Calculations with r2SCAN in the unnamed code serve to find the pressure at which the mean nearest-neighbour distance of CuAu2Sn3 (R-3c) equals 2.687 Å within 0.002 Å. No settings other than 0, 1.5, 3 and 4.5 GPa were accessible to the calculations.

The search starts at 0 GPa, which gives 2.701 Å. It is known that pressure usually brings the atoms closer together. As the current value is too high, the next run uses 3 GPa and gives 2.675 Å. By a linear estimate from the last two runs, the target lies at about 1.6 GPa. The nearest setting, 1.5 GPa, yields 2.687 Å. This lies within the tolerance, and the search ends after three runs.